The goal is the share of In replaced by Sc that brings the formation energy of LaInO3 (Pnma) to -3.67 eV/atom, within 0.05 eV/atom. We calculate with PBE in SIESTA. A run is possible at 0, 25, 50, 75 and 100 %, and at no setting in between or beyond.

The search begins at 75 %, which gives -3.42 eV/atom. Since the value is too high and one run gives no direction, the next run goes to 100 %. It returns -3.70 eV/atom. This value falls within the tolerance of the target, so the search ends here after two runs.